The mean nearest-neighbour distance of Ba2MgIrO6 (Fm-3m) should come to 2.12 Å, within 0.01 Å. I searched for the pressure that does this, using PBE in VASP. Keep in mind that the settings are limited to 0, 5, 10 and 20 GPa.

I started at 0 GPa. That gave 2.17 Å. We are too high at this point. It is known that pressure usually brings the atoms closer together. That points to 5 GPa, which gives 2.15 Å. From the last two runs, a linear estimate gives roughly 12.5 GPa. So I ran 10 GPa, the nearest setting. That gave 2.13 Å. This lies within the tolerance of the target. The search took three runs.